## Target mean nearest-neighbour distance for Hf3Ta3BC5 (Cm) through adjustment of the biaxial strain in the (001) plane

This section describes a search: at which biaxial strain in the (001) plane does the mean nearest-neighbour distance of Hf3Ta3BC5 (Cm) come to 2.239 Å, within 0.002 Å? The calculations were done with PET-OMat-S, using UPET. We can run the calculation at -1.6, -0.8, 0, +0.8 and +1.6 %, and at no other setting.

Our starting point is -0.8 %, which gives 2.253 Å. The result so far is too high, and stretching a crystal usually moves its atoms apart. On that basis the search continues with -1.6 %, which returns 2.240 Å. With 2.240 Å at -1.6 %, the target is met after two runs.